Searching crystals that contain gallium for a target effective electron mass

The question is which of 12 crystals that contain gallium comes within 0.02 mₑ of an effective electron mass of 0.23 mₑ. Calculations with PBE in VASP check one candidate at a time.

Earlier calculations give the band gap of each candidate:

```
candidate,band gap (eV)
ScGaO3 (R-3),4.2
Ga2Ge2O7 (Fd-3m),0.8
Al5GaSb2As4 (Pmm2),1.0
Al2GaF9 (P-3m1),5.9
Mg3Ga2N4 (C2/c),1.4
Ga2Cd3GeO8 (Cm),0.4
Zn3Ga2GeO8 (Cm),0.9
Ga2CS (R3m),0.9
GaCu2BS4 (I-4),1.6
Ga2CdO4 (spinel),1.6
LiGaC (P6_3/mmc),1.1
MgGa4CdO8 (F-43m),2.1
```

Earlier results on crystals that contain gallium guide the selection. Where the band gap is larger, the effective electron mass is mostly larger as well.

We start with Mg3Ga2N4. Its effective electron mass comes out as 0.17 mₑ. The result falls short of the target. We move to a larger band gap and pick GaCu2BS4 (1.6 eV), which gives 0.23 mₑ. This crystal meets the target of 0.23 mₑ. The search ends after two runs.